Which crystal should we pick? The candidates are 11 crystals of four elements. The goal is a formation energy of -1.27 eV/atom, within 0.08 eV/atom. We compute the formation energy of each candidate separately, with revPBE+D3 in SIESTA.

Earlier calculations give the volume per atom of each candidate. They are listed below.

| candidate | volume per atom (Å³) |
|---|---|
| Mg6ZnCdO8 (Cmmm) | 10.2 |
| Al4Sb2AsP (Cm) | 25.5 |
| Mg6ZnCdS8 (Cmmm) | 18.1 |
| MgZn2Te2Se (P3m1) | 28.5 |
| Bi2Sb2Se3S3 (R3m) | 26.6 |
| ZnBe2CdSe4 (Cm) | 20.6 |
| Zn6Te2SeS3 (P31m) | 22.6 |
| MgZnSi2O6 (R3) | 9.0 |
| Mg3Cd4HgSe8 (Pm) | 27.3 |
| ZnCd2Hg2S5 (Imm2) | 24.2 |
| MgCd2Te2Se (P3m1) | 32.0 |

In earlier results for crystals of four elements, volume per atom and formation energy mostly rise together. So we pick candidates by their volume per atom.

1. We start with Al4Sb2AsP. The result is -0.35 eV/atom.
2. Too high, so the next pick has a smaller volume per atom. That is ZnBe2CdSe4, at 20.6 Å³, and it comes out at -0.62 eV/atom.
3. Since the value exceeds the target, the next candidate should have a smaller volume per atom. This is Mg6ZnCdO8, at 10.2 Å³, which yields -2.33 eV/atom.
4. A linear estimate from the last two results points to a volume per atom near 16.6 Å³. The closest remaining candidate is Mg6ZnCdS8, with 18.1 Å³. Its result is -1.42 eV/atom.

So far, nothing fits. Our rule, applied to the results, narrows the volume per atom to the range from 18.1 Å³ to 20.6 Å³. We have no untried crystal in that range. The best we found was Mg6ZnCdS8, at -1.42 eV/atom.